Calculations with PBEsol in VASP 6.6.1 are used to find the biaxial strain in the (001) plane at which PbTiO3 (P4mm) attains a minimum optical phonon frequency of 100.8 cm⁻¹, to within 0.6 cm⁻¹. Calculations are available only at the settings -3.6, -2.4, -1.2 and 0 %.

At 0 %, the initial run gives 90.0 cm⁻¹. The value from the first run, made at the end of the available range, is too low. The search accordingly moves to the settings that remain on one side, beginning with −1.2 %, which gives 98.5 cm⁻¹. The last step moved in the right direction but not far enough, so the next run is made at −3.6 %. It gives 102.2 cm⁻¹. The last two runs, joined by a straight line, point to roughly −2.7 %. At −2.4 %, the closest setting that can be used, the result is 100.6 cm⁻¹. The target of 100.8 cm⁻¹ is thereby met within the tolerance, and the search ends after four runs.